**Finding a target mean nearest-neighbour distance for YAlN2 (P3m1) by varying the biaxial strain in the (0001) plane**

Using PBEsol in VASP 6.6.1, we calculate the mean nearest-neighbour distance of YAlN2 (P3m1) at several settings of the biaxial strain in the (0001) plane, looking for the one that gives 1.9723 Å within 0.0010 Å. Runs are available at -3, -1.5, 0, +1.5 and +3 % and at no other settings.

We start at +1.5 % and get 1.9834 Å. The value so far is too high. We know that stretching a crystal usually moves its atoms apart, so the next setting to try is 0 %. It gives 1.9774 Å. From a linear estimate through the last two runs we get about -1.3 %, so we run at the nearest available setting, -1.5 %. It gives 1.9716 Å. That result is close enough to 1.9723 Å, and we can stop.